Finding the biaxial strain in the plane normal to [001] at which MgS (rock salt) reaches a target band gap

To answer at which biaxial strain in the plane normal to [001] the band gap of MgS (rock salt) reaches 3.17 eV within 0.01 eV, runs with r2SCAN in the unnamed code are carried out. Within this work, runs are possible at 0, +0.5, +1, +1.5, +2, +2.5 and +3 % and at no other settings.

With +2.5 % as the first setting, the result is 3.22 eV. This is too high, and a single run does not show which way to go, so a second run is made at +2 %. It gives 3.26 eV. According to a linear estimate from the last two runs, the target lies near +3.13 %. The closest available setting, +3 %, gives 3.17 eV. This meets the target: at +3 %, the result is 3.17 eV, reached after three runs.